VASP 6.6.1 calculations with PBE guide the search. The target is a minimum direct gap of 1.9 eV for SiGe (Pmma), within 0.1 eV. We vary the thickness of a hydrogen-capped film with (001) faces. We restrict the search to the settings we can compute, which are 5.6, 11.2, 16.8 and 22.4 Å.

The search starts at 22.4 Å, with a result of 0.7 eV. With the first run placed at the extreme end of the range and its result too low, the search could only move in one direction. 16.8 Å was therefore tried next, giving 0.8 eV. The last step goes the right way but not far enough. We move on to 5.6 Å. It gives 1.9 eV. This meets the target of 1.9 eV. The search ends.